We look for a crystal among 12 crystals that contain tantalum with a density of 12.7 g/cm³, to within 0.3 g/cm³. Each run covers one candidate, with MACE-MPA-0 in MACE 0.3.16. Known mean atomic masses of the candidates:

| candidate | structure | mean atomic mass (u) |
|---|---|---|
| Ta3Ni2Si | Fd-3m | 114.72 |
| Ta3AlC2 | P6_3/mmc | 98.98 |
| TaVC | P3m1 | 81.30 |
| Li16Ta2P8O | R-3 | 27.29 |
| Ta4Nb2CN2 | P1 | 105.52 |
| HfTaNb5N7 | Cm | 65.86 |
| ZrTa3Nb4N8 | P3m1 | 69.86 |
| TiTa3 | Cmmm | 147.68 |
| TaSi2 | P6/mmm | 79.04 |
| ZrTaVSi6 | P2 | 54.63 |
| ZrTiTaV | Pmm2 | 92.75 |
| TaNb2V3C6 | P-6 | 49.30 |

Among crystals that contain tantalum, a higher mean atomic mass has mostly gone with a higher density in earlier results, and the choice follows this.

Starting with HfTaNb5N7, we obtain a density of 9.8 g/cm³.

Below target. The next candidate, Ta3AlC2, has a higher mean atomic mass of 98.98 u and gives 12.5 g/cm³.

That matches the target of 12.7 g/cm³, so this crystal is the one sought. The search ends after two runs.